**Shear strain between [010] and [001] as a means of setting the band gap of Ge2Sn2Te3Se (Cm)**

We determine the shear strain between [010] and [001] at which the band gap of Ge2Sn2Te3Se (Cm) reaches 0.462 eV to within 0.010 eV, using r2SCAN calculations performed with GPAW 26.7.0. The set of settings at which runs were possible comprises 0, +1.5, +3 and +4.5 % and no others.

The search starts at +4.5 % and returns 0.347 eV.

A result that is too low at the outermost setting leaves only one direction open. The subsequent run therefore used +1.5 %, for which the value was 0.529 eV.

From a linear estimate through the last two points, the target is expected near +2.6 %. We therefore run at +3 %, the closest available setting, and obtain 0.469 eV.

This value lies within the tolerance, and the search therefore ends after three runs.